We run VASP 6.6.1 with optB88-vdW on LuYN2 (P-3m1) and change the pressure until the density lands on 9.167 g/cm³, within 0.040 g/cm³. Here the calculations cover 0, 4, 8, 12 and 16 GPa and no other settings.

Our first try is at 0 GPa, and it comes out at 8.637 g/cm³. Right now we are too low. Here the physics helps: pressure raises the density. That points us to 8 GPa, which gives 9.014 g/cm³. A straight line through the last two runs hits the target at about 11.2 GPa. The nearest setting we can use is 12 GPa, and it gives 9.185 g/cm³. We now hit 9.167 g/cm³ within the tolerance, which finishes the search after three runs.